We want the biaxial strain in the (001) plane that brings the mean nearest-neighbour distance of SiGe3O8 (P2) to 1.8075 Å. A deviation of up to 0.0004 Å is accepted. The runs use rigid-ion Morse, in LAMMPS. Bear in mind that the runs are limited to -1, -0.5, 0, +0.5 and +1 %.

At 0 %, the starting point, the value is 1.8036 Å. This falls short of the target. One result alone does not show the direction, so the next run is at -1 %. It returns 1.8084 Å. Somewhere between -1 % and 0 % the target is reached. The next run, at -0.5 %, gives 1.8074 Å. This is within the tolerance, so the search ends. Between the runs, interpolation gives about -0.550 % for exactly 1.8075 Å.